**Setting biaxial strain in the (0001) plane to reach a given minimum direct gap in ZnSiN2 (R3m)**

At which biaxial strain in the (0001) plane does ZnSiN2 (R3m) have a minimum direct gap of 0.798 eV, within 0.010 eV? To be answered by PBE+D3(BJ) calculations in VASP 6.6.1. Runs are available only at -1.5, -0.75, 0, +0.75 and +1.5 %.

First run at 0 % gives 0.693 eV. To see which way to go from a value that is too low, run at +1.5 %. It gives 0.557 eV.

From a linear fit to the last two runs, target near -1.16 %. Closest setting -1.5 % gives 0.804 eV. This is within the tolerance around the target of 0.798 eV, so the search ends here after three runs.